Objective: find the strain along [0001] under uniaxial stress at which the uniaxial stress of CoPd (WC type) reaches 1.886 GPa within 0.400 GPa. Each run is a PBE calculation in Quantum ESPRESSO 7.5. Runs are available only at the following settings: -1.5, -0.75, +0.75 and +1.5 %.

At +1.5 %, the calculated value is 4.103 GPa. As more stretching needs more tensile stress, a value that is too high indicates on which side to continue. The next run uses −0.75 % and yields −2.160 GPa. Assuming a linear dependence between the last two runs gives +0.70 %. The closest setting available, +0.75 %, yields 2.093 GPa. This meets the target within the tolerance, which concludes the search.

The following table lists the runs above in the order in which they were made.

| strain (%) | uniaxial stress (GPa) |
|---|---|
| 1.5 | 4.103 |
| −0.75 | −2.160 |
| 0.75 | 2.093 |